# Crystals of space group I4/mmm that contain carbon: screening by mean nearest-neighbour distance

This record asks which of 10 crystals of space group I4/mmm that contain carbon has a mean nearest-neighbour distance of 2.149 Å, to within 0.008 Å. The mean nearest-neighbour distance is calculated for one candidate at a time with PET-OMat-S in UPET 0.3.1. Each candidate's mean atomic mass, known in advance, is as follows.

```
candidate     mean atomic mass (u)
Ta2Nb2C3                      83.4
Hf4As4C                      114.0
Ta2VC3                        74.8
Mg2FeNi4RhC2                  46.6
Hf2WC3                        96.1
Mg2Ni4RhRuC2                  51.1
Zr2TaC3                       66.6
Zr4CN2                        57.8
ScRe5Sn2C2                   123.7
NbV4C5                        35.7
```

Earlier work on crystals of space group I4/mmm that contain carbon suggests that their mean atomic masses and mean nearest-neighbour distances mostly rise together, a higher mean atomic mass going with a larger mean nearest-neighbour distance. That guided the selection here.

Starting with Ta2Nb2C3, the calculated mean nearest-neighbour distance is 2.184 Å. The value is above the target, so Ta2VC3 is chosen for its lower mean atomic mass of 74.8 u. Its result is 2.148 Å. The result lies within the tolerance, which makes this the crystal being looked for.